Screening point defects in crystals that contain arsenic for a target change in volume per atom

We look among 13 point defects in crystals that contain arsenic for one with a change in volume per atom of -2.78 %, within 0.20 %. Each candidate is calculated separately with GFN1-xTB in tblite 0.8.0. From earlier calculations we have the following values of distance to the site's neighbours for the candidates.

| candidate | crystal structure | defect | mean distance to neighbours (Å) |
|---|---|---|---|
| Al4Ga2AsP5 | Cm | Sn-doped, cell of 36 atoms | 2.64 |
| Al4SbAs2P | P-42m | N-doped, cell of 64 atoms | 2.02 |
| Ga3InAs4 | Amm2 | Hg-doped, cell of 32 atoms | 2.63 |
| Al2In3As2P3 | R3m | 25% Te | 2.85 |
| AlGa2As3 | Cm | 25% Zn, −1.6% biaxial strain in the (10-10) plane | 2.53 |
| AlGa3As3P | Cm | Si-doped, cell of 32 atoms | 2.35 |
| AlIn4As2P3 | R3m | S-doped, cell of 30 atoms | 2.60 |
| AlAs | wurtzite | 5.56% Pb | 2.80 |
| Ga4InAs5 | I-4 | 8.33% Be | 2.30 |
| GaAlAs2 | P-4m2 | Sn-doped, cell of 32 atoms | 2.70 |
| Al2AsP | P-4m2 | N-doped, cell of 32 atoms | 2.05 |
| Al7As4P3 | C2 | Zn-doped, cell of 28 atoms | 2.55 |
| Al3Ga3SbAs5 | P3m1 | 8.33% Si | 2.50 |

In earlier work on point defects in crystals that contain arsenic, crystals with a larger distance to the site's neighbours mostly had a larger change in volume per atom. We rely on this trend, within point defects in crystals that contain arsenic, to pick the next candidate.

We start with Hg-doped Ga3InAs4 and obtain 0.73 %. That is too high, so the next candidate has a smaller distance to the site's neighbours: N-doped Al2AsP, with 2.05 Å. It gives -3.30 %. The result is below target, so Ga4InAs5 with 8.33% Be, with a larger distance to the site's neighbours of 2.30 Å, is next. It gives -2.75 %. This crystal matches the target of -2.78 %, and the search ends after three runs.